The task is set for Ni4PdPt3Si8 (Pm). At which pressure does its density come to 9.348 g/cm³, within 0.040 g/cm³? Calculations with PBEsol in VASP are used to answer this. No settings other than 0, 5, 10 and 20 GPa can be used for the runs.

The search is started at 20 GPa. The result is 9.746 g/cm³. 10 GPa is chosen next. The reason is that the current value is too high and pressure raises the density. The run at 10 GPa gives 9.369 g/cm³. This lies within the tolerance of the target. The search is finished after two runs.